The question for Ba2SrTi3O9 (Cmmm) is at which share of Ti replaced by Hf its band gap reaches 3.6 eV, within 0.1 eV. We answer it with HSE06 calculations in VASP. These calculations start from structures relaxed with r2SCAN, not with the method used for the properties themselves. We cannot choose the setting freely, because runs are possible only at 0, 33.3, 66.7 and 100 %.

The first run, at 0 %, gives 3.2 eV. Since the first run, made at the end of the range, gave a value that was too low, every setting that could raise it lies on the same side. We take 66.7 % next and find 4.0 eV.

From a straight line through the two latest points, the target should lie near 33 %. The closest setting available, 33.3 %, yields 3.6 eV. This result is close enough to the target of 3.6 eV, and the search stops after three runs.